This search varies the biaxial strain in the (10-10) plane for SiC (R3m) until its volume per atom comes within 0.03 Å³ of 10.58 Å³. Each run uses PBE in VASP. Runs are possible only at 0, +0.8, +1.6 and +2.4 %.

At 0 %, the first result is 10.50 Å³. The value so far is too low. Since stretching a crystal usually gives it more volume, the next run uses +1.6 %. It gives 10.78 Å³. The last two runs, joined by a straight line, point to about +0.46 %. The next run, at +0.8 %, the nearest available setting, gives 10.64 Å³. 0 % and +0.8 % sit next to each other in the list of settings. Their results enclose 10.58 Å³, but each misses it by more than the tolerance. The search stops here with +0.8 % as the closest, at 10.64 Å³. A straight line between the two points crosses the target near +0.46 %.